### Tuning the volume per atom of HfTeF2 (P4/mmm) through the share of F replaced by H

For HfTeF2 (P4/mmm), the share of F replaced by H is varied until the volume per atom reaches 21.577 Å³ within 0.100 Å³. Each run is a PBEsol calculation in GPAW. No values are stored for settings other than 0, 25, 50, 75 and 100 %.

The search opens with a run at 0 %, which gives 23.362 Å³. Starting from an end of the range produced a value that was too high, so all remaining candidates lie on one side. Next in line is 25 %, with a result of 22.809 Å³. A linear estimate from the previous two runs gives about 81 %. Next comes 75 %, the nearest available setting, with 21.546 Å³. This is within the tolerance, so the search ends here.

In the order in which they were made, the runs described above are as follows.

| share replaced (%) | volume per atom (Å³) |
|---|---|
| 0 | 23.362 |
| 25 | 22.809 |
| 75 | 21.546 |